The question is at which biaxial strain in the (111) plane the minimum direct gap of CsCl (CsCl type) reaches 7.169 eV, within 0.010 eV. Calculations with B3PW91 in PySCF answer it. Before these calculations, all structures had been relaxed with PBEsol. Runs are available only at -1.5, -0.75, 0, +0.75 and +1.5 %.

At −1.5 %, the first run gives 7.210 eV. The starting setting was the most extreme one available. Its value exceeded the target. Settings on the far side do not exist, so the search moved the other way. With 0 %, the value is 7.132 eV. A straight line through the last two runs reaches the target at about −0.71 %. The nearest available setting is −0.75 %. It gives 7.173 eV. The search finished after three runs. The last result is within the tolerance.